The aim here is to find the biaxial strain in the (0001) plane at which the volume per atom of NiPd (R-3m) reaches 12.58 Å³, within 0.03 Å³. Calculations with PBEsol in GPAW 26.7.0 provide the answer. Runs are available at -2, -1, 0, +1 and +2 % and at no other settings.

A first calculation at 0 % yields 12.75 Å³. It is known that stretching a crystal usually gives it more volume. Since the value found so far is too high, the search shifts accordingly to -2 %, where the result is 12.43 Å³. A straight line through the last two runs reaches the target at about -1.1 %. The nearest available setting is -1 %, which gives 12.59 Å³. This is within the tolerance of the target value, so no further runs are needed.

For reference, all of these runs are collected here in the sequence in which they were made.

```json
[
  {"strain (%)": 0, "volume per atom (Å³)": 12.75},
  {"strain (%)": -2, "volume per atom (Å³)": 12.43},
  {"strain (%)": -1, "volume per atom (Å³)": 12.59}
]
```